## Matching a desired band gap among crystals of space group Pna2_1 that contain oxygen

The task is to pick out, among 8 crystals of space group Pna2_1 that contain oxygen, one with a band gap of 3.277 eV, within 0.200 eV. Each candidate is calculated in turn with PBEsol in Quantum ESPRESSO. What earlier calculations tell us about the volume per atom of the candidates is summarised in this table.

| candidate | volume per atom (Å³) |
|---|---|
| GaCuO2 | 11.634 |
| NaGaO2 | 13.252 |
| AlCuO2 | 10.915 |
| SbO2 | 13.037 |
| NbAsO4 | 13.120 |
| SiO2 | 15.039 |
| CsAlSiO4 | 16.271 |
| CdTiO3 | 10.965 |

Past results for crystals of space group Pna2_1 that contain oxygen suggest that a larger volume per atom mostly comes with a larger band gap. The search leans on that tendency when picking candidates.

First in line is AlCuO2, with a calculated band gap of 0.618 eV. Since the value is below the target, the search moves to a crystal with a larger volume per atom, namely NaGaO2 (13.252 Å³), which gives 2.902 eV. The result falls short, which calls for a crystal with a larger volume per atom. The choice falls on SiO2, at 15.039 Å³, and the calculation gives 5.689 eV. The search closes here with nothing found. The results so far, read together with the rule that guided each choice, place the wanted volume per atom between 13.252 Å³ and 15.039 Å³. No candidate left to try lies in that range, and the closest any result came was NaGaO2's 2.902 eV.